Search over share of Cu replaced by Pd for the target density of CoNiCu2 (Pmm2)

The goal is the share of Cu replaced by Pd that brings the density of CoNiCu2 (Pmm2) to 9.7 g/cm³, with a tolerance of 0.1 g/cm³. The runs use EAM in LAMMPS. Our setup supports runs at 0, 25, 50, 75 and 100 % only.

The first run, at 25 %, gives 9.3 g/cm³. Too low, and with only one run the right direction is unclear, so we probe 0 %, which returns 8.9 g/cm³. A linear estimate from the last two runs puts the target near 50 %. We run at 50 %, the closest available setting, and obtain 9.7 g/cm³. The target of 9.7 g/cm³ is met within the tolerance, so no further run is needed.